This experiment determines, with MACE-MPA-0 in MACE 0.3.16, the share of Ti replaced by Zr at which HfTi3O8 (C222) has a mean nearest-neighbour distance within 0.0070 Å of 2.0954 Å. Only the settings 0, 33.3, 66.7 and 100 % are available for the calculations.

An initial run at 66.7 % returns 2.0372 Å.
Too low. To learn which direction raises it, the next run is at 0 %, which gives 1.9616 Å.
Wrong direction. A run on the opposite side, at 100 %, returns 2.0922 Å.
At 100 %, with 2.0922 Å, the target is met. The search took three runs.